### Finding the right pressure for a chosen mean nearest-neighbour distance in NbWO4 (P2_1/c)

The task is to find the pressure at which NbWO4 (P2_1/c) has a mean nearest-neighbour distance of 2.0241 Å, within 0.0006 Å, using PBE calculations in VASP. Here the choice is restricted: a run can be set up at 0, 2, 4 and 6 GPa, but nowhere else.

To begin with, a calculation at 0 GPa yields 2.0354 Å.
It is well established that pressure usually brings the atoms closer together. Given that the current value is too high, 4 GPa is the natural next choice, and it yields 2.0275 Å.
A straight line through the last two runs reaches the target at about 5.7 GPa. The nearest available setting is 6 GPa, which gives 2.0239 Å.
Close enough: the search is complete.

The table below lists every run described above, in the order in which it was made.

| pressure (GPa) | mean nearest-neighbour distance (Å) |
|---|---|
| 0 | 2.0354 |
| 4 | 2.0275 |
| 6 | 2.0239 |